A search over crystals of space group Fmmm for a chosen shear modulus

Which of 8 crystals of space group Fmmm has a shear modulus of 60.38 GPa, give or take 3.00 GPa? To answer this, we calculate the shear modulus of one candidate after another, using EAM in LAMMPS. From earlier calculations we know the mean nearest-neighbour distance of each candidate, and these values are collected in the table that follows.

```
candidate  mean nearest-neighbour distance (Å)
Fe2Co3Pt3                                2.583
TiW4                                     2.730
Fe2Co3Ni3                                2.508
TaW4                                     2.741
Ta3Mo2                                   2.760
W6Mo                                     2.739
AgW6                                     2.733
Fe2Co3Pd3                                2.621
```

We can guide the search with a trend seen in earlier results for crystals of space group Fmmm: where the mean nearest-neighbour distance is larger, the shear modulus is mostly higher as well.

We start with TaW4, whose shear modulus comes out as 133.70 GPa.

Because the value is above the target, we look for a smaller mean nearest-neighbour distance and take Fe2Co3Ni3 (2.508 Å). Its result is 60.23 GPa.

This matches the target of 60.38 GPa, so the search stops after two runs.